Selection by band gap from crystals that contain magnesium

Among 15 crystals that contain magnesium, which one has a band gap of 1.732 eV to within 0.100 eV? I find out by calculating candidates one by one with PBE, in SIESTA 5.4.2. The mean nearest-neighbour distance of each candidate is known from earlier calculations and is listed below.

\begin{tabular}{lrr}
\hline
candidate & structure & mean nearest-neighbour distance (Å) \\
\hline
MgIn2SbP & P6\_3mc & 2.801 \\
LiMg7 & P-6m2 & 3.129 \\
MgCdCu4Si2Se8 & Pm & 2.399 \\
La2MgTiO6 & R-3 & 2.071 \\
Mg4TiSiO8 & F-43m & 1.855 \\
Mg3ScAg4 & Im-3m & 2.924 \\
MgZn2 & P6\_3/mmc & 2.699 \\
Mg2HfSnO6 & P4/mmm & 2.193 \\
Mg3SiGe2N6 & P31m & 1.846 \\
MgSiP2 & Pna2\_1 & 2.335 \\
MgSnO3 & R-3 & 2.085 \\
Mg3CdO4 & Amm2 & 2.021 \\
CaMgSi & Pnma & 2.870 \\
MgZnGe2O6 & Cm & 1.837 \\
Mg2Zn & I4/mmm & 2.848 \\
\hline
\end{tabular}

In earlier results for crystals that contain magnesium, crystals with a larger mean nearest-neighbour distance mostly had a smaller band gap. I rely on this when picking the next candidate.

A first calculation, for MgZn2, gives a band gap of 0.000 eV. Too low. I therefore pick Mg2HfSnO6, whose mean nearest-neighbour distance is smaller at 2.193 Å, and obtain 0.652 eV. To bring the value up I take Mg3SiGe2N6, whose mean nearest-neighbour distance of 1.846 Å is smaller. It yields 0.232 eV. With Mg3SiGe2N6 the value moved the wrong way, which shows that mean nearest-neighbour distance is not the only factor. I carry on. To bring the value up I take MgZnGe2O6, whose mean nearest-neighbour distance of 1.837 Å is smaller. It yields 1.694 eV. This crystal meets the target of 1.732 eV, so the search ends here.